The question is which strain along [001] under uniaxial stress brings the mean nearest-neighbour distance of Ag6AuPd (P4/mmm) to 2.8516 Å, within 0.0008 Å. Calculations with r2SCAN in VASP 6.6.1 answer it. Runs are possible only at -3, -2, -1 and 0 %.

The first run, at −2 %, gives 2.8588 Å. The value so far is too high. It is known that stretching a crystal usually moves its atoms apart. This points to −3 %. The run there gave 2.8518 Å. The value falls inside the tolerance. The search took two runs in all.